At which biaxial strain in the (0001) plane does the volume per atom of TaW3SeS7 (P3m1) reach 16.33 Å³, within 0.09 Å³? Calculations with GFN1-xTB in tblite answer this. The data set covers -3, -1.5, 0, +1.5 and +3 % and no other settings.

At 0 %, the first run gives 17.19 Å³. The value so far is too high. Since stretching a crystal usually gives it more volume, the next run uses -1.5 %. It gives 16.75 Å³.

The last two runs give a linear estimate of about -2.9 %. The next run is at -3 %, the nearest available setting. It gives 16.32 Å³. The target is met within the tolerance. The search ends after three runs.

The table below lists all runs described above, in the order they were made.

```
strain (%)  volume per atom (Å³)
0                          17.19
-1.5                       16.75
-3                         16.32
```